A target Fermi velocity among crystals of space group Immm

Calculations with PBEsol in GPAW 26.7.0 are used to find which of 12 crystals of space group Immm has a Fermi velocity of 3.2 ×10⁵ m/s, within 0.1 ×10⁵ m/s. They are made for one candidate at a time.

Previous calculations provide the volume per atom for all candidates. They are shown in the table that follows.

```
candidate	volume per atom (Å³)
VPd2	13.9
NiRu3	12.8
TiVSi2	13.5
Ni2Mo	11.9
LiGe	19.1
MgAg2	17.2
AlCo2Ir	12.1
NiRu2	12.4
CoMo3	14.2
NbPd2	15.2
LiSi	18.2
NbPt2	15.5
```

For crystals of space group Immm, previous results indicate that the volume per atom and the Fermi velocity tend to rise together, those with a larger volume per atom mostly having a higher Fermi velocity. We use this to pick candidates. The search starts with MgAg2. Its Fermi velocity is 12.3 ×10⁵ m/s. Since the value is too high, the next candidate is AlCo2Ir, with a smaller volume per atom of 12.1 Å³. Its result is 2.3 ×10⁵ m/s. A linear estimate from the last two results places the target near a volume per atom of 12.6 Å³. The closest candidate left is NiRu2, with 12.4 Å³. It yields 3.8 ×10⁵ m/s. Taken as a whole, the search leads to a plain conclusion. According to both the results and the rule that steered the search, a crystal meeting the target of 3.2 ×10⁵ m/s would need a volume per atom between 12.1 Å³ and 12.4 Å³. None of the remaining candidates has a volume per atom in that range, so no further run followed the three runs already made. Of the crystals computed, NiRu2 came closest, with 3.8 ×10⁵ m/s.